Goal: a lattice parameter b of 9.09 Å for Li3FeN2 (Ibam), within 0.02 Å, by choosing the pressure. Method: PBEsol, run in VASP 6.6.1. Only the settings 0, 4, 8 and 12 GPa are open to us.

At 0 GPa, the first run yields 9.40 Å. At this point the value is too high. A known fact helps here: pressure usually shortens the lattice parameters. It points the search toward 8 GPa. The value for 8 GPa is 9.17 Å.

Fitting a straight line to the last two runs gives about 10.8 GPa. So the next run is at 12 GPa. It gives 9.09 Å. This falls within the tolerance. No further runs are needed.

For reference, the next table gathers all of these runs in the order in which they were done.

```json
[
  {"pressure (GPa)": 0, "b (Å)": 9.40},
  {"pressure (GPa)": 8, "b (Å)": 9.17},
  {"pressure (GPa)": 12, "b (Å)": 9.09}
]
```